For ScN (rock salt), the strain along [110] under uniaxial stress that gives a mean nearest-neighbour distance of 2.229 Å, within 0.001 Å, is sought here with PBEsol in VASP. The accessible settings are limited to 0, +0.8, +1.6 and +2.4 %, and no intermediate values can be run.

At 0 %, the first run gives 2.236 Å. With the first run at the end of the available range and its result too high, all remaining candidates lie on one side. +1.6 % is tried next and gives 2.229 Å. This meets the target of 2.229 Å within the tolerance, and no further runs are needed after two runs.